### Selection by maximum zone-centre phonon frequency without LO shift among crystals that contain calcium

The search concerns which of 13 crystals that contain calcium has a maximum zone-centre phonon frequency without LO shift of 251 cm⁻¹ to within 8 cm⁻¹. Candidates are evaluated one by one using PET-OMat-S in UPET 0.3.1. The following table lists the candidates together with their bulk modulus, taken from earlier calculations.

```json
[
  {"candidate": "CaHgSn2 (P4/mmm)", "bulk modulus (GPa)": 41},
  {"candidate": "CaHfNi4Si4 (C2/m)", "bulk modulus (GPa)": 141},
  {"candidate": "CaMnBiAs (I4/mmm)", "bulk modulus (GPa)": 44},
  {"candidate": "SrCaMg4Sb4 (P2/m)", "bulk modulus (GPa)": 38},
  {"candidate": "Ca2AlCd2As (P-6)", "bulk modulus (GPa)": 45},
  {"candidate": "Ca2SnPI3 (P4/mmm)", "bulk modulus (GPa)": 32},
  {"candidate": "CaCu2GeSe4 (I-42m)", "bulk modulus (GPa)": 47},
  {"candidate": "CaZrAl8 (C2/m)", "bulk modulus (GPa)": 65},
  {"candidate": "CaMnZn (P4/nmm)", "bulk modulus (GPa)": 34},
  {"candidate": "Ca3Ag3SbP2 (P-6)", "bulk modulus (GPa)": 58},
  {"candidate": "CaEuAl8 (Cmmm)", "bulk modulus (GPa)": 57},
  {"candidate": "Ca3SeS2 (P-6m2)", "bulk modulus (GPa)": 53},
  {"candidate": "CaCoNiGe2 (I-4m2)", "bulk modulus (GPa)": 86}
]
```

Earlier results for crystals that contain calcium show that a higher bulk modulus mostly goes with a higher maximum zone-centre phonon frequency without LO shift, and this trend is used to guide the choice of candidates.

For Ca3SeS2, chosen as the starting candidate, the maximum zone-centre phonon frequency without LO shift is found to be 308 cm⁻¹.

As the result is too high, Ca2SnPI3 is calculated next, its bulk modulus of 32 GPa being lower. It yields 186 cm⁻¹.

A straight line through the last two results places the target at a bulk modulus of about 43 GPa. Of the remaining candidates, CaMnBiAs (44 GPa) lies closest and gives 210 cm⁻¹.

The result lies below the target, and the next candidate is therefore CaCu2GeSe4, whose bulk modulus is higher at 47 GPa. A value of 256 cm⁻¹ is obtained.

A value of 256 cm⁻¹ is obtained for CaCu2GeSe4, which meets the target of 251 cm⁻¹, and the search is concluded after four runs.